Target: a density of 2.79 g/cm³ ± 0.07 g/cm³. Candidates: 12 crystals that contain arsenic. Method: r2SCAN, VASP, one candidate per run.

Known mean atomic mass of the candidates:

\begin{tabular}{lrr}
\hline
candidate & structure & mean atomic mass (u) \\
\hline
GaInAsP & Pm & 72.6 \\
AlSbAsN & R3m & 59.4 \\
Tl3AsS3 & R3m & 112.0 \\
Ga2In2As3P & Pmm2 & 78.1 \\
AlSbAs2 & Pmn2\_1 & 74.6 \\
Ga2InSbAs2 & I-4m2 & 87.6 \\
Li6SbAs & Amm2 & 29.8 \\
InBAs2 & R3m & 68.9 \\
AlInAs2 & P3m1 & 72.9 \\
InAs & Pa-3 & 94.9 \\
Al4Ga2Sb5As & Cm & 77.6 \\
Ga3BAs4 & P3m1 & 65.0 \\
\hline
\end{tabular}

Earlier results for crystals that contain arsenic show that those with a higher mean atomic mass mostly have a higher density. This guides the choice of candidates.

The calculation of Al4Ga2Sb5As, as first candidate, yields 4.57 g/cm³.

Above target. Next: Li6SbAs, lower mean atomic mass (29.8 u). Result: 2.76 g/cm³.

The result matches the target of 2.79 g/cm³, so this crystal is the one looked for, found after two runs.